### Matching a required effective electron mass within crystals of three elements

This search targets an effective electron mass of 0.80 mₑ, within 0.03 mₑ, among 13 crystals of three elements. Each candidate is calculated separately with optB88-vdW in CP2K. All structures had been relaxed with r2SCAN prior to these calculations. Previous calculations provide the following values of band gap for the candidates:

\begin{tabular}{lrr}
\hline
candidate & structure & band gap (eV) \\
\hline
HfSnS4 & Imma & 0.37 \\
SnSiO4 & P-42\_1m & 2.25 \\
Ga2InP3 & P3m1 & 0.81 \\
CdSnO2 & P2\_1/m & 0.60 \\
NaLi2C3 & Imm2 & 3.59 \\
SrSeS & Cmme & 0.95 \\
AlGa4As5 & R3m & 0.54 \\
Na5LiC6 & Imm2 & 3.62 \\
HfSn3O8 & Cmmm & 1.96 \\
NaSbO3 & Cmcm & 1.09 \\
Mg4Zn3O7 & R-3m & 2.07 \\
CaCu2O2 & I4\_1/amd & 1.53 \\
GeC3O8 & C2 & 4.45 \\
\hline
\end{tabular}

Earlier results for crystals of three elements show that a larger band gap mostly goes with a larger effective electron mass, which guides the choice of candidates.

The search begins with HfSn3O8. Its calculated effective electron mass is 0.27 mₑ. Since the value lies below the target, we choose GeC3O8, a crystal with a larger band gap (4.45 eV). It returns 0.89 mₑ. Linear estimation gives a band gap of about 4.09 eV for the target. Among the candidates left, Na5LiC6 lies nearest at 3.62 eV, and its result is 0.82 mₑ. With the target of 0.80 mₑ met, this crystal is the one sought, found after three runs.